This section looks for the biaxial strain in its plane at which the mean nearest-neighbour distance of W2Se3S (single layer) comes to 2.488 Å (to within 0.002 Å). The calculations use GFN1-xTB in tblite. Calculations can be run only at the following settings: 0, +1.2, +2.4 and +4.8 %.

Starting at +1.2 %, we obtain 2.478 Å.

The value so far is too low. Since stretching a crystal usually moves its atoms apart, the next setting to try is +2.4 %, which gives 2.487 Å.

That meets the target: at +2.4 % the result is 2.487 Å, found after two runs.